Which of 9 crystals of space group P-4 has a band gap of 1.22 eV, within 0.10 eV? We calculate the band gap with PBEsol in VASP 6.6.1, one candidate at a time. Previous calculations supply the formation energy for all candidates, which the table shows.

\begin{tabular}{lr}
\hline
candidate & formation energy (eV/atom) \\
\hline
La3Sc2Al2BiO12 & -3.2099 \\
ZnSnSbAs & -0.0605 \\
TaNb2VO10 & -2.6561 \\
ZnSnAsP & -0.1610 \\
Sr3CaTi2Pb2O12 & -2.5052 \\
Hf3SnSe8 & -0.7471 \\
Sc3In5N8 & -0.6511 \\
TiSi3O8 & -2.9090 \\
Ti3SnS8 & -0.8514 \\
\hline
\end{tabular}

Earlier results for crystals of space group P-4 show that those with a higher formation energy mostly have a smaller band gap. We use this to guide the choice. We start with Ti3SnS8, whose band gap comes out at 1.33 eV. That is too high, so we turn to a crystal with a higher formation energy: Hf3SnSe8, with -0.7471 eV/atom. It gives 1.25 eV. That value matches the target, 1.22 eV, and the search ends after two runs.